For Cd4SeS3 (Cm), the volume per atom should come to 29.7 Å³, within 0.4 Å³, and the task is to find the share of S replaced by Te that does this. Calculations are made with PET-OMat-S in UPET 0.3.1. The setup allows runs at 0, 33.3, 66.7 and 100 %, with no settings in between or beyond these.

The run at 66.7 % comes out at 32.0 Å³.

The value is too high, but one point does not show the direction. I try 100 % next, which gives 34.7 Å³.

A straight line through the last two runs reaches the target at about 38 %. The nearest available setting is 33.3 %, which gives 29.5 Å³.

The result is within the tolerance, so no further runs are needed. The search took three runs in total.